The mean nearest-neighbour distance of MgCdTe2 (P3m1) is to be brought to 2.7499 Å, within 0.0070 Å, by adjusting the pressure. All runs use PBEsol in VASP. Calculations are available only at the following settings: 0, 2, 4 and 8 GPa.

The first run, at 8 GPa, gives 2.6547 Å. At this stage the result is too low. It is known that pressure usually brings the atoms closer together. The search therefore moves to 2 GPa, where the value is 2.7511 Å. The target is thereby reached within the tolerance, which ends the search after a total of two runs.